**Matching a wanted band gap among crystals that contain germanium**

The task is to find, among 13 crystals that contain germanium, one with a band gap of 2.0 eV within 0.1 eV. The band gap is calculated with r2SCAN+rVV10 in the unnamed plane-wave code, candidate by candidate. The mean atomic mass is available for all candidates:

| candidate | mean atomic mass (u) |
|---|---|
| GeS2 (I-42d) | 45.6 |
| FeGe2 (I4/mcm) | 67.0 |
| GeRh (Pnma) | 87.8 |
| GeSe (GeS type) | 75.8 |
| V5Ge3 (I4/mcm) | 59.1 |
| GeO2 (rutile) | 34.9 |
| Hf2Ge (I4/mcm) | 143.2 |
| Fe3Ge (Pm-3m) | 60.0 |
| Ga2GeO4 (P-42m) | 39.4 |
| MgGeN2 (Pna2_1) | 31.2 |
| GeTe (Fm-3m) | 100.1 |
| GeSb4Te7 (P-3m1) | 121.1 |
| HgGeCl4 (I-4) | 69.2 |

Earlier results show that for crystals that contain germanium the mean atomic mass and the band gap mostly move in opposite directions: a higher mean atomic mass, a smaller band gap. The choice follows this rule. The first candidate is GeRh, with a band gap of 0.0 eV. Below target. The next candidate, GeO2, has a lower mean atomic mass of 34.9 u and gives 2.6 eV. A linear estimate from the last two results places the target near a mean atomic mass of 47.1 u. The closest remaining candidate is GeS2, at 45.6 u, which gives 2.8 eV. The result for GeS2 moved away from the target, against the rule of thumb, so mean atomic mass is not all that counts. The search continues. Since the value is too high, we pick HgGeCl4, whose mean atomic mass is higher at 69.2 u. The result is 2.0 eV. This is the crystal that was looked for, and the search ends.